Runs with r2SCAN in VASP 6.6.1 were made to find the pressure at which Nb2SnO6 (P-3m1) had a mean nearest-neighbour distance of 2.0598 Å, within 0.0009 Å. The workflow allowed runs at 0, 2, 4 and 6 GPa and at no other settings.

The search began at 0 GPa, which gave 2.0621 Å. The run left the value too high. As pressure usually brings the atoms closer together, the setting was moved to 4 GPa, and the result was 2.0537 Å.

Following a straight line through the last two points, the target was expected at about 1.1 GPa. The next run, at 2 GPa, gave 2.0578 Å. The target of 2.0598 Å fell between the results of 0 GPa and 2 GPa, two neighbouring settings, and neither result was within the tolerance. The search therefore ended without a match. Of the two, 2 GPa came closest, with 2.0578 Å. Interpolating linearly between the two results gave an estimate of about 1.1 GPa for the target.